Searching among crystals that contain mercury for a given effective hole mass

Calculations with GLLB-SC in GPAW 26.7.0 are used to search 15 crystals that contain mercury for one whose effective hole mass comes to 0.26 mₑ, allowing a deviation of 0.02 mₑ, with one candidate calculated at a time. The crystal structures used in these calculations had previously been relaxed with PBEsol. The table below gives the band gap of the candidates, taken from earlier calculations.

```
candidate          band gap (eV)
Mg2HgS3 (P3m1)              2.38
Cd5HgTe5S (Cm)              0.98
ZnCdHg2S4 (Pm)              1.22
Zn2BeHgTe4 (C2)             1.67
BeCd2HgSe4 (Pmm2)           1.25
BeHgS2 (R3m)                1.92
Zn3CdHgTe5 (Cm)             1.21
Zn2HgS3 (I-4m2)             2.02
HgPbSe2 (P3m1)              0.95
ZnHgPbS3 (P3m1)             1.89
ZnHgS2 (P-4m2)              1.47
Cs2HgS2 (Pbam)              4.46
CdHgSnTe4 (I-4)             0.50
CdHgSnSe2S2 (C2)            1.78
HgPb5Te5S (Cm)              1.28
```

The choice of candidates is guided by earlier results for crystals that contain mercury, in which the effective hole mass is mostly larger where the band gap is larger.

Starting with HgPb5Te5S, the calculation gives an effective hole mass of 0.39 mₑ.

Since this is too high, a crystal with a smaller band gap is taken next: Zn3CdHgTe5, with a band gap of 1.21 eV, which gives 0.17 mₑ.

The result is too low, so a candidate with a larger band gap is needed, and BeCd2HgSe4, at 1.25 eV, gives 0.27 mₑ.

It follows that this is the crystal being looked for, found after three runs.